This search looks for the biaxial strain in the (001) plane at which the volume per atom of BaCaTi2O6 (Fm-3m) comes to 12.148 Å³, to within 0.030 Å³. Rigid-ion Morse calculations, run in LAMMPS 22 Jul 2025. The grid of settings is fixed at -2.4, -1.2, 0, +1.2 and +2.4 %, so every run has to use one of these.

The starting run, at −2.4 %, yields 11.886 Å³.
Current result: too low. Because stretching a crystal usually gives it more volume, −1.2 % is the setting to try next. The run gives 12.017 Å³.
A straight line through the last two runs reaches the target near 0.0 %. Nearest available setting 0 % gives 12.157 Å³.
Close enough to the target of 12.148 Å³. Search finished.